Finding the pressure that gives ScHO2 (Cmc2_1) a desired volume per atom

Calculations with r2SCAN+D3(BJ) in VASP 6.6.1 are used to determine the pressure at which ScHO2 (Cmc2_1) reaches a volume per atom of 10.238 Å³, allowing a deviation of 0.030 Å³. Calculations are available only at 0, 2, 4 and 6 GPa, so the answer can be given only in terms of these settings.

The search begins at 0 GPa, where the calculation yields 10.465 Å³. The present value is too high. Given that pressure lowers the volume per atom, the appropriate step is towards 2 GPa, and the run at that setting returned 10.223 Å³. With this value inside the tolerance, the search is complete, having taken two runs in total.